Screening crystals that contain aluminium for a chosen bulk modulus

Target: a bulk modulus of 55.07 GPa (tolerance 3.00 GPa) among 12 crystals that contain aluminium. I run PBE in VASP on one candidate after another.

The formation energy of every candidate is known from earlier calculations. I list them here.

| candidate | structure | formation energy (eV/atom) |
|---|---|---|
| Al3Ga2As2P3 | Imm2 | −0.4893 |
| TiAlCu | P3m1 | −0.0739 |
| Al6SbAs2P3 | C2 | −0.4702 |
| Al2AgPd | Heusler | −0.4416 |
| AlPbAsSe | P4/mmm | −0.1706 |
| Al2GaAs3 | Imm2 | −0.4380 |
| AlIn3P4 | P-43m | −0.3224 |
| AlGaSbAs | Cm | −0.2745 |
| LuScAl2O6 | P-3m1 | −3.2958 |
| LiAlAg2 | P4/mmm | −0.1895 |
| Al4SbAs3 | R3m | −0.3775 |
| Al2BP2N | P3m1 | −0.4818 |

Among crystals that contain aluminium, a higher formation energy has mostly gone with a lower bulk modulus in earlier results, so I let the formation energy guide my choice.

I begin with LuScAl2O6 and get 187.34 GPa. Too high. I switch to a higher formation energy, choosing Al4SbAs3 at −0.3775 eV/atom: 61.28 GPa. The linear estimate from the last two results is a formation energy of roughly −0.2337 eV/atom. The closest remaining candidate is AlGaSbAs, at −0.2745 eV/atom. Result: 54.34 GPa. This is the crystal sought. Search finished after three runs.